In this exercise, the surface energy of 12 films that contain strontium is calculated candidate by candidate with MACE-MPA-0 in MACE 0.3.16, until one is found at 0.70 J/m² within 0.04 J/m². Earlier calculations provide the mean nearest-neighbour distance for every candidate. These values are collected below.

| candidate | crystal structure | film | mean nearest-neighbour distance (Å) |
|---|---|---|---|
| SrPd2Ge2(100) | I4/mmm | 4.4 Å | 2.610 |
| Sr2HfSnO6(100) | I4/m | 8.5 Å | 2.130 |
| SrCuPbO3(100) | Imm2 | 5.3 Å | 2.109 |
| Sr2TiSnO6(100) | I4/m | 5.6 Å | 2.023 |
| Sr2LiReO6(100) | I4/m | 5.5 Å | 1.918 |
| SrCeO3(11-20) | P3m1 | 3.9 Å | 2.162 |
| SrS3(010) | Aea2 | 12.1 Å | 2.312 |
| SrTaNO2(010) | Pmc2_1 | 23.0 Å | 2.071 |
| BaSrPt2Sb6(110) | Amm2 | 10.6 Å | 2.812 |
| SrCo2As2(101) | I4/mmm | 3.7 Å | 2.490 |
| SrMg2As2(11-20) | P-3m1 | 4.4 Å | 2.697 |
| Sr2ZrTiO6(100) | I4/m | 8.4 Å | 2.070 |

Among films that contain strontium, a larger mean nearest-neighbour distance has mostly gone together with a lower surface energy in earlier results. We use this tendency to choose among the candidates.

Starting with SrS3(010), we obtain 0.26 J/m². Since the value is too low, the next candidate should have a smaller mean nearest-neighbour distance. We choose Sr2LiReO6(100) (1.918 Å), which gives 0.91 J/m². From a linear estimate based on the last two results, the target should lie at a mean nearest-neighbour distance of about 2.045 Å. The nearest candidate left is Sr2TiSnO6(100) (2.023 Å), which gives 0.88 J/m². Too high a value calls for a larger mean nearest-neighbour distance. The next candidate is SrCeO3(11-20), at 2.162 Å, and it yields 0.70 J/m². This crystal is therefore the one sought, and the search ends here.